At which biaxial strain in the (11-20) plane does V5CN4 (R-3m) reach a density of 6.173 g/cm³, within 0.020 g/cm³? PBEsol calculations in the unnamed plane-wave code answer this. Only the settings -2, -1, 0, +1 and +2 % are available for runs.

First, at 0 %, the result is 6.296 g/cm³. So far the value is too high, and stretching a crystal usually lowers its density. This points to +2 %, giving 6.136 g/cm³. Between 0 % and +2 % the target is crossed. At +1 %: 6.216 g/cm³. Neither +1 % nor +2 %, adjacent settings whose results straddle 6.173 g/cm³, is within the tolerance. The nearer result is that of +2 %, 6.136 g/cm³, and interpolating between the two gives roughly +1.5 %.